Maximum zone-centre vibration frequency of BAs (wurtzite) as a function of share of As replaced by P

We seek the share of As replaced by P that brings the maximum zone-centre vibration frequency of BAs (wurtzite) to 769.40 cm⁻¹, within 4.00 cm⁻¹, using PET-OMAD-S calculations in UPET 0.3.1. The admissible settings are 0, 25, 50, 75 and 100 %, and no others.

The first run is at 0 % and gives 711.45 cm⁻¹. Since the first run already sat at an end of the range and came out too low, every remaining candidate lies on one side of it. Next: 50 %. Result: 752.81 cm⁻¹.

A straight line through the last two runs reaches the target at about 70 %. The nearest available setting is 75 %, which gives 768.86 cm⁻¹. The target is 769.40 cm⁻¹, and this result is within the tolerance. Total: three runs.